**Locating the biaxial strain in the (001) plane at which YTaO4 (I-4m2) reaches a set density**

Question: at which biaxial strain in the (001) plane does the density of YTaO4 (I-4m2) reach 6.06 g/cm³, within 0.01 g/cm³? We answer it with calculations using MACE-MPA-0+D3(BJ) in MACE 0.3.16. The available settings are 0, +0.8, +1.6 and +2.4 %. There are no runs at any other setting.

First run, at 0 %: 6.17 g/cm³. Current value: too high. The physics says that stretching a crystal usually lowers its density, so the next setting is +1.6 %, and it yields 6.10 g/cm³. A linear estimate from the last two runs gives about +2.51 %. The closest available setting is +2.4 %, and it gives 6.06 g/cm³. That meets the target of 6.06 g/cm³ within the tolerance, which ends the search.